### The pressure at which Nb2C (CdI2 type) reaches a given lattice parameter c

To find the pressure at which Nb2C (CdI2 type) has a lattice parameter c of 4.964 Å (within 0.004 Å), calculations were run with PBE using Quantum ESPRESSO 7.5. The settings covered by the runs are 0, 3, 6 and 12 GPa. No other settings can be checked with this data.

At 0 GPa, the first calculation gives 4.989 Å. The value so far is too high. Since pressure usually shortens the lattice parameters, the next run uses 3 GPa, which gives 4.966 Å. Since this falls within the tolerance, the search is complete.